We want the lattice parameter c of ScAlO3 (R32) to come to 13.401 Å, give or take 0.020 Å, by changing the pressure. Each run is a calculation with PBEsol in Quantum ESPRESSO. Only the following settings are available for runs: 0, 2, 4 and 8 GPa.

A first calculation at 2 GPa yields 13.516 Å. Here pressure usually shortens the lattice parameters. With the value so far too high, that places the next run at 4 GPa, and the result there is 13.462 Å. If the value changes linearly, the target lies at about 6.3 GPa. So we take 8 GPa, the nearest setting, and find 13.363 Å. No setting meets the target of 13.401 Å. Its value lies between the results for the neighbouring settings 4 GPa and 8 GPa, but both miss the tolerance. The nearer one is 8 GPa, which gives 13.363 Å. Interpolating linearly between them, the target would be reached at about 6.5 GPa.

The table below lists every run described above, in the order in which it was carried out.

| pressure (GPa) | c (Å) |
|---|---|
| 2 | 13.516 |
| 4 | 13.462 |
| 8 | 13.363 |